Question: which biaxial strain in the (0001) plane brings the minimum direct gap of MgZnO2 (R3m) to 4.08 eV, within 0.01 eV? We use PBE0 calculations in VASP 6.6.1 to find out. Structure relaxation was a separate step. It used another method, r2SCAN. Only the settings -1.2, 0, +1.2 and +2.4 % can be used for the runs.

At +1.2 %, the first run gives 4.04 eV. The result is below the target. To find the direction, we run at +2.4 %. This gives 3.99 eV. We draw a straight line through the last two results. It meets the target at about +0.2 %. We run at 0 %, the closest setting we have, and get 4.08 eV. We are close enough to 4.08 eV now, so we stop. In total we made three runs.

The table below lists all runs in the order in which they were made.

<table>
<tr><th>strain (%)</th><th>minimum direct gap (eV)</th></tr>
<tr><td>1.2</td><td>4.04</td></tr>
<tr><td>2.4</td><td>3.99</td></tr>
<tr><td>0</td><td>4.08</td></tr>
</table>